The density of states near the Fermi level should be 0.901 states/eV per atom, within 0.030 states/eV per atom. Candidates: 10 crystals that contain zirconium, calculated in turn with r2SCAN in VASP. Known volumes per atom of the candidates, from earlier calculations:

| candidate | structure | volume per atom (Å³) |
|---|---|---|
| ZrNbPd2Si4 | Pm | 15.96 |
| Zr2HfAlN4 | Pmm2 | 11.14 |
| BaZrAl8 | C2/m | 20.72 |
| ZrTaV2Si4 | Pmm2 | 15.07 |
| ZrTi5 | P-62m | 18.39 |
| ZrAg5Sn2 | Pmm2 | 19.65 |
| ZrCu | Cmcm | 17.41 |
| Zr4CN3 | Pm-3m | 12.31 |
| ZrHfC2 | P4/mmm | 12.76 |
| Zr3Nb3C4 | P3m1 | 14.56 |

Earlier results for crystals that contain zirconium show that those with a larger volume per atom mostly have a higher density of states near the Fermi level. This guides the choice of the next candidate.

1. The first candidate is Zr2HfAlN4. Its density of states near the Fermi level comes out as 0.242 states/eV per atom.
2. Below target. Next is ZrTi5, with a larger volume per atom of 18.39 Å³: 1.006 states/eV per atom.
3. Linear estimate: target near volume per atom 17.39 Å³. ZrCu, at 17.41 Å³, is closest among those left and gives 0.908 states/eV per atom.

That is within the tolerance around the target of 0.901 states/eV per atom, so this crystal is the answer. The search took three runs.